Finding the biaxial strain in the (001) plane that gives NbRu3 (Cu3Au type) the wanted Fermi velocity

The aim here is to find the biaxial strain in the (001) plane at which NbRu3 (Cu3Au type) has a Fermi velocity of 5.145 ×10⁵ m/s, within 0.005 ×10⁵ m/s. The calculations use r2SCAN in the unnamed plane-wave code. Keep in mind that results exist only at -2.4, -1.6, -0.8 and 0 %.

The search begins at 0 %, with a result of 5.157 ×10⁵ m/s.

An extreme setting was tried first. The value there is too high. Only one direction is left open. Setting -0.8 % is run next. It yields 5.145 ×10⁵ m/s. The run at -0.8 % gives 5.145 ×10⁵ m/s, close enough to 5.145 ×10⁵ m/s. That took two runs in total.